For KInBrCl (P4mm), the task is to find the biaxial strain in the (100) plane at which the mean nearest-neighbour distance equals 3.2375 Å to within 0.0010 Å. The runs below are PBEsol calculations done in GPAW. The set of allowed settings is limited to -1, 0, +1 and +2 %.

We start at 0 %. This gives 3.2466 Å. We know that stretching a crystal usually moves its atoms apart. With the current value too high, this points to -1 % as the next setting, which gives 3.2372 Å. This is within the tolerance, so the search ends after two runs. Between the runs, an interpolation gives about -0.97 % as the point where the value equals 3.2375 Å exactly.